Searching crystals of the Cu3Au type for a given maximum zone-centre phonon frequency without LO shift

Consider 8 crystals of the Cu3Au type. Using PBEsol in VASP, we calculate the maximum zone-centre phonon frequency without LO shift candidate by candidate until one reaches 141.0 cm⁻¹ within 4.0 cm⁻¹. The table below lists, for each candidate, the volume per atom obtained in earlier calculations.

| candidate | volume per atom (Å³) |
|---|---|
| HfZn3 | 15.7 |
| BaBi3 | 32.4 |
| NaSn3 | 25.6 |
| GaPt3 | 14.7 |
| GaCu3 | 12.0 |
| NbCu3 | 13.4 |
| Ni3Pb | 13.2 |
| NaGe3 | 18.9 |

Earlier results for crystals of the Cu3Au type show that volume per atom and maximum zone-centre phonon frequency without LO shift mostly move in opposite directions, so that a larger volume per atom tends to go with a smaller value of maximum zone-centre phonon frequency without LO shift. We use this to guide the choice among the candidates.

1. The first candidate is BaBi3, and its maximum zone-centre phonon frequency without LO shift comes out as 113.3 cm⁻¹.
2. We are below the target and therefore move to a smaller volume per atom. For NaGe3, at 18.9 Å³, we find 230.4 cm⁻¹.
3. We are above the target and therefore move to a larger volume per atom. For NaSn3, at 25.6 Å³, we find 173.4 cm⁻¹.

Having completed three runs, we can state the outcome of the exercise. The rule of the search, read against the results obtained, requires a volume per atom between 25.6 Å³ and 32.4 Å³ if the crystal is to reach 141.0 cm⁻¹. Since none of the remaining candidates has a volume per atom in that range, the search stops here without a match, the nearest result being 113.3 cm⁻¹ for BaBi3.